**Step by step: reaching a chosen Fermi velocity in ZrWC (P3m1) by changing the biaxial strain in the (11-20) plane**

We want to find the biaxial strain in the (11-20) plane at which ZrWC (P3m1) has a Fermi velocity of 2.244 ×10⁵ m/s, allowing 0.010 ×10⁵ m/s either way. Each run is a calculation with PBE in CP2K 2026.2. Before these calculations, the crystal structures had been relaxed with a different method, r2SCAN. Runs are available at -2.25, -1.5, -0.75 and 0 % and at no other settings.

To begin, we try 0 %. The result is 2.094 ×10⁵ m/s.

The value from the first run, made at the end of the range, is too low. The remaining settings all lie on one side, so -1.5 % comes next. It yields 2.251 ×10⁵ m/s.

We are now close enough to the target of 2.244 ×10⁵ m/s, and the search is complete after two runs.

Exactly 2.244 ×10⁵ m/s would come at roughly -1.433 %, as interpolation between the runs shows.